# Finding a suitable band gap among crystals that contain boron

We have 14 crystals that contain boron and want one whose band gap is 1.744 eV, give or take 0.100 eV. The band gap is calculated with VASP 6.6.1 at the r2SCAN+rVV10 level, one crystal at a time.

Before we begin, it helps to look at the mean nearest-neighbour distance of each candidate, known from earlier calculations.

| candidate | structure | mean nearest-neighbour distance (Å) |
|---|---|---|
| GaB5P3N3 | Amm2 | 1.62 |
| TaBC2 | P6_3mc | 1.78 |
| AlB3N4 | Pmm2 | 1.50 |
| Ga3B3PN5 | P3m1 | 1.71 |
| BN | R3m | 1.44 |
| B6P5N | P-62m | 1.72 |
| BAs | P3m1 | 1.94 |
| BSe | R-3m | 1.89 |
| BAs | P-6m2 | 1.94 |
| BSbAsP | R3m | 2.14 |
| GaB3As2N2 | P3m1 | 1.86 |
| AlB2PN2 | Cm | 1.59 |
| ScBN2 | P-6m2 | 1.85 |
| InBN2 | P-62m | 1.63 |

Earlier results for crystals that contain boron show that those with a larger mean nearest-neighbour distance mostly have a smaller band gap. We use this to guide our choice.

The first candidate is ScBN2. Its band gap comes out as 0.000 eV. We are below the target, so we go to AlB2PN2, whose mean nearest-neighbour distance is smaller at 1.59 Å. This gives 1.728 eV. This lies within the tolerance, so we have found our crystal after two runs.